For Y2TaNbO8 (P2), the lattice parameter c is to be brought to 5.245 Å within 0.005 Å by choosing the pressure. Runs use PET-OMAD-S in UPET 0.3.1. Runs are possible only at 0, 4, 8 and 12 GPa.

At 12 GPa, the first calculation gives 5.173 Å.

The value so far is too low. Since pressure usually shortens the lattice parameters, the next setting is 8 GPa, on the side this points to. It gives 5.210 Å.

A straight line through the last two runs reaches the target at about 4.2 GPa. The nearest available setting, 4 GPa, gives 5.245 Å.

That is within the tolerance, so the search ends here.